For Sr4ZrTi3O12 (Pmmm), I searched for the pressure that brings the lattice parameter a to 4.000 Å ± 0.002 Å. All runs used rigid-ion Morse in LAMMPS 22 Jul 2025. Calculations can be carried out at 0, 2, 4 and 6 GPa and at no other setting.

At 0 GPa, the first result was 4.043 Å. The value so far is too high. Since pressure usually shortens the lattice parameters, I moved to 4 GPa, which gave 4.014 Å. From a straight line through the last two runs I expected the target near 5.9 GPa. The run at 6 GPa, the nearest setting, gave 4.000 Å. The result lies within the tolerance of the target, so no further runs are needed.